Band gap of MgSnP2S6 (single layer) as a function of biaxial strain in its plane

Task: find the biaxial strain in its plane that brings the band gap of MgSnP2S6 (single layer) to 2.08 eV (tolerance 0.01 eV). Method: r2SCAN, program: GPAW. Runs can be carried out at -1.6, -0.8, 0, +0.8 and +1.6 % and at no other setting.

The first run, at 0 %, gives 2.14 eV. The value lies above the target. With only one run, the direction is unknown, so +0.8 % is tried next. It yields 2.16 eV. A line through the last two points meets the target at about -2.40 %. The run at -1.6 %, the nearest setting, yields 2.08 eV. The result lies within the tolerance, and the search stops here, after three runs.

The runs described above are listed below in the order in which they were made.

```
strain (%)	band gap (eV)
0	2.14
0.8	2.16
-1.6	2.08
```